The question is which of 12 crystals that contain mercury reaches a Debye temperature of 222.03 K, within 5.00 K. Candidates are calculated one after another using Stillinger-Weber in LAMMPS 22 Jul 2025. Each candidate and its volume per atom, computed earlier:

```
candidate	structure	volume per atom (Å³)
Zn2Cd3HgS6	P3m1	23.05
ZnCd4HgS6	Pm	23.98
Zn3HgTe2Se2	Pmm2	26.78
Zn3CdHgTe5	Cc	30.45
Zn3Hg2SeS4	Imm2	22.40
CdHg5Te3S3	P3m1	29.08
ZnCdHg4Te6	Cm	32.80
Cd3HgTe3S	Imm2	31.47
Zn7HgTe7Se	Pm	28.21
Zn5HgTeS5	P3m1	21.95
Cd2Hg2TeSeS2	Amm2	27.71
Zn2HgTe2Se	I-4m2	27.99
```

In crystals that contain mercury, volume per atom is a useful guide, since earlier results mostly pair a larger volume per atom with a lower Debye temperature.

Starting with Zn3CdHgTe5: 185.18 K.

To raise the result, the next crystal has a smaller volume per atom: Cd2Hg2TeSeS2, at 27.71 Å³. Its calculation gives 210.71 K.

Following a straight line through the last two results, a volume per atom of about 26.50 Å³ should fit. Zn3HgTe2Se2, with 26.78 Å³, is the nearest remaining and gives 223.63 K.

This is the crystal sought, and the search ends.